Density of states near the Fermi level of TiFe2 (P6_3/mmc) as a function of biaxial strain in the (0001) plane

Calculations with PBEsol in VASP were used to determine the biaxial strain in the (0001) plane at which the density of states near the Fermi level of TiFe2 (P6_3/mmc) reaches 1.187 states/eV per atom, within 0.006 states/eV per atom. No settings other than -4.5, -3, -1.5 and 0 % were considered in the calculations.

First, a run at −3 % is performed, giving 1.222 states/eV per atom. As the value is too high and a single run gives no direction, a further run at −1.5 % is required. It gives 1.263 states/eV per atom. By a linear estimate from the last two runs, the target lies at about −4.3 %. The run is made at the nearest available setting, −4.5 %, and gives 1.188 states/eV per atom. The target 1.187 states/eV per atom is thereby reached within the tolerance, and no further runs were made.